## A crystal with a given maximum lasting d-shell moment among crystals that contain sulfur

Search over 11 crystals that contain sulfur for a maximum lasting d-shell moment of 3.35 μB within 0.10 μB. Method: PBEsol+DMFT in w2dynamics, one candidate per run. Each structure was first relaxed with PBEsol. DMFT describes the paramagnet at 600 K. The table lists the maximum instantaneous d-shell moment of every candidate, as known from earlier calculations.

| candidate | structure | max. instantaneous moment of a d shell (μB) |
|---|---|---|
| NiS | NiAs type | 1.1 |
| Fe2Se2S | C2 | 1.7 |
| Ba2SrRuS6 | R-3 | 2.0 |
| Nb2S5 | C2/m | 1.6 |
| NbS | NiAs type | 1.7 |
| FeS | NiAs type | 1.7 |
| Mn4Se3S | P-43m | 4.5 |
| BaNiS3 | P6_3/mmc | 1.0 |
| Ti3VS6 | R-3 | 2.5 |
| Mn2NiS4 | C2/m | 2.2 |
| Ti3MnS6 | R-3 | 3.6 |

In earlier results for crystals that contain sulfur, maximum instantaneous d-shell moments and maximum lasting d-shell moments mostly rise together, a larger maximum instantaneous d-shell moment going with a larger maximum lasting d-shell moment. This guides the choice.

The first candidate is Ti3VS6, with a maximum lasting d-shell moment of 2.09 μB.

Too low. Next is Ti3MnS6, whose maximum instantaneous d-shell moment is larger (3.6 μB). Result: 3.34 μB.

This matches 3.35 μB within the tolerance, so this crystal is the one looked for.